The question for Li2NbBiO6 (R-3) is at which biaxial strain in the (0001) plane its volume per atom reaches 11.75 Å³, within 0.02 Å³. I am answering it with SevenNet-0 calculations in SevenNet. I can only run calculations at the following settings: 0, +1.5, +3 and +4.5 %.

At +4.5 % I get 12.19 Å³. The value so far was too high. Since stretching a crystal usually gives it more volume, I moved to +3 %, on the side this points to, and obtained 12.18 Å³.

The change was in the right direction but too small. At +1.5 %, further along, the result is 11.97 Å³. The linear estimate from the last two runs is about −0.1 %. At 0 %, the nearest setting I can use, the result is 11.75 Å³. With that, the target of 11.75 Å³ is met within the tolerance, after four runs in total.